This search looks for the biaxial strain in the (110) plane that gives MoSi2 (I4/mmm) an in-plane stress of 6.120 GPa ± 0.800 GPa. The runs are made with MACE-MPA-0 in MACE. Results can be obtained at -1.5, -0.75, +0.75 and +1.5 % only.

At -0.75 %, the first calculation gives -4.436 GPa. So far the value is too low. It is known that more stretching needs more tensile stress. This points to +1.5 % as the next setting. The result is 7.973 GPa. The results at -0.75 % and +1.5 % lie on either side of the target. The run at +0.75 % lies between them and gives 4.140 GPa. No setting meets the target. The target 6.120 GPa falls between the results for +0.75 % and +1.5 %, which are neighbours. Both miss the tolerance. The nearer one is +1.5 %, at 7.973 GPa. Linear interpolation gives about +1.14 %.